The question was at which biaxial strain in the (100) plane the in-plane stress of TiRuO4 (Cmmm) reached 8.472 GPa, within 2.000 GPa. It was answered with PET-OMat-S calculations in UPET. Runs were available for -3, -1.5, +1.5 and +3 %, and only for these.

Starting at -1.5 %, the calculation returned -9.066 GPa. +3 % was run next and gave 14.761 GPa. It lay on the side indicated by physics, since more stretching needs more tensile stress and the value so far had been too low.

The straight line through the last two points crossed the target at about +1.8 %. At +1.5 %, the nearest setting, the result was 8.031 GPa. The search ended here, since the result was within the tolerance.